The elastic constant C11 of crystals that contain aluminium: a search for a wanted value

Here we search 13 crystals that contain aluminium for an elastic constant C11 of 154.1 GPa, allowing 8.0 GPa. The calculations use MACE-MPA-0 in MACE 0.3.16 and treat one candidate at a time.

Earlier calculations provide the formation energy of every candidate, which we collect here.

\begin{tabular}{lrr}
\hline
candidate & structure & formation energy (eV/atom) \\
\hline
TaAlNiAg & F-43m & 0.00 \\
Ca3AlN3 & P4/mmm & -0.83 \\
Al2SbAs & R3m & -0.29 \\
AlCu2Ag & P4mm & -0.07 \\
Al2FeCo & Heusler & -0.47 \\
ZrAlNi2 & P6\_3/mmc & -0.64 \\
Cr2AlSbSe6 & R3 & -0.51 \\
ScAl2InN4 & I-4 & -1.08 \\
Ce2AlRuO6 & P4/mmm & -2.66 \\
Al2Ga3As4N & R3m & -0.26 \\
AlIn2As3 & I-4m2 & -0.31 \\
Al2RhRu & Heusler & -0.93 \\
Al2GaIn2As5 & R3m & -0.33 \\
\hline
\end{tabular}

Earlier results for crystals that contain aluminium show that those with a higher formation energy mostly have a lower elastic constant C11. We use this to guide the choice of candidates.

For ScAl2InN4, the first crystal we calculate, the elastic constant C11 is 211.6 GPa. We are above the target, and a crystal with a higher formation energy comes next: ZrAlNi2, at -0.64 eV/atom. Its result is 246.6 GPa. This result for ZrAlNi2 lies further from the target, which the rule of thumb did not predict. So the formation energy is only part of the picture, and we carry on. We are above the target, and a crystal with a higher formation energy comes next: TaAlNiAg, at 0.00 eV/atom. Its result is 157.8 GPa. TaAlNiAg meets the target with 157.8 GPa, against 154.1 GPa, after three runs.